## Density of Li2AuSn (F-43m) as a function of pressure

For Li2AuSn (F-43m), the question is which pressure gives a density of 9.21 g/cm³ within 0.03 g/cm³. Each run is a PBEsol+D3(BJ) calculation in VASP 6.6.1. Calculations are available only at 0, 1.5, 3, 4.5 and 6 GPa.

The first run, at 0 GPa, gives 8.62 g/cm³. The current result is too low, and pressure raises the density. The search therefore moves to 3 GPa. This gives 8.93 g/cm³. A linear estimate through the last two points gives about 5.7 GPa, so the next run is at 6 GPa. It yields 9.21 g/cm³. This value is close enough to 9.21 g/cm³, so no further runs are needed. Total: three runs.